Calculations at the PBEsol level in VASP 6.6.1 are used here to find, one by one, which of 12 films that contain tin has a surface energy of 0.30 J/m², within 0.03 J/m².

Listed here is mean nearest-neighbour distance for the candidates, as found in earlier calculations.

```
candidate          crystal structure    film  mean nearest-neighbour distance (Å)
CoAg2Sn(110)                   F-43m   4.5 Å                                2.620
SnS(010)                        Pnma   6.0 Å                                2.495
AgAuPdSn(100)                 Pmn2_1   4.7 Å                                2.794
BaSn2PbS4(010)                  C2/m   8.4 Å                                2.680
CdAuSn8(010)                    C222  11.8 Å                                2.845
GeSn3(001)                      C2/c   7.9 Å                                2.888
Sn3PbO8(100)                    Cmmm  10.2 Å                                2.045
GeSnO4(010)                     Cmmm   9.8 Å                                1.935
Ni3Sn2Sb2(001)                  C2/m  15.4 Å                                2.556
SnC(11-20)                      P3m1   3.5 Å                                1.845
SnPb4Te4Se(11-20)                R3m   9.1 Å                                2.964
Sn3Te2Se(10-10)                P-3m1  11.4 Å                                2.932
```

Guiding the choice is a rule from earlier results for films that contain tin: as mean nearest-neighbour distance rises, surface energy mostly falls. The first candidate is CoAg2Sn(110), with a surface energy of 0.91 J/m². Since the result is too high, SnPb4Te4Se(11-20) is chosen next for its larger mean nearest-neighbour distance of 2.964 Å, and it gives 0.32 J/m². Being within the tolerance, this crystal concludes the search.